This search seeks the biaxial strain in the (001) plane for which the mean nearest-neighbour distance of CsNaCd8Bi6 (Pmmm) equals 3.1510 Å within 0.0008 Å. All runs are PET-OMat-S calculations in UPET. Only the settings -0.75, 0, +0.75 and +1.5 % are available for calculation.

The search starts at 0 %, which gives 3.1391 Å. The search has so far given a value that is too low. We used the fact that stretching a crystal usually moves its atoms apart to choose the next setting. That setting is +0.75 %. The result is 3.1448 Å. From a straight line through the last two results, the target lies at about +1.57 %. The next run is at +1.5 % and gives 3.1505 Å. The target is met within the tolerance. The search ends with this run.